Mg4Ta2O9 (P-3c1): mean nearest-neighbour distance against biaxial strain in the (11-20) plane

The target is a mean nearest-neighbour distance of 1.970 Å for Mg4Ta2O9 (P-3c1), within 0.001 Å. The setting to vary is the biaxial strain in the (11-20) plane. Each run uses PBEsol in Quantum ESPRESSO. Runs are possible only at -1.5, 0, +1.5 and +3 %.

Start at 0 %. The result is 1.968 Å. The current value is too low. Physics tells us that stretching a crystal usually moves its atoms apart. This points to +1.5 %, which gives 1.970 Å. That is close enough. The search took two runs.